# Pressure and the volume per atom of SrCd4S5 (R-3m): locating a target value

The task is to find the pressure at which SrCd4S5 (R-3m) has a volume per atom of 20.548 Å³. A deviation of 0.070 Å³ is allowed. Each run is a calculation with PBEsol, done in VASP. Calculations are available only at 0, 1.5, 3 and 6 GPa.

At 0 GPa, the first calculation gives 20.971 Å³. We have a value that is too high. It is known that pressure lowers the volume per atom. This points to 3 GPa as the next setting. That run gives 20.231 Å³. Fit a straight line to the last two points. The target falls at about 1.7 GPa. So the next run is at 1.5 GPa. It gives 20.580 Å³. This meets the target of 20.548 Å³ within the tolerance. The search took three runs.